**Finding the biaxial strain in the (0001) plane at which SiC (P6_3mc) reaches a target in-plane stress**

To find the biaxial strain in the (0001) plane that brings the in-plane stress of SiC (P6_3mc) to 4.99 GPa (tolerance 1.00 GPa), we ran a series of MACE-MPA-0 calculations in MACE. Within this study, runs can be made at -2, -1, +1 and +2 % and at no other setting.

At +2 %, the initial calculation yields 10.81 GPa. At this stage the result was too high. It is known that more stretching needs more tensile stress, so -1 % was chosen next, giving -5.86 GPa.

Linear estimation from the last two results places the target near +1.0 %, so we ran +1 %, which yields 5.59 GPa. This lies within the tolerance, and the search for 4.99 GPa ended after three runs.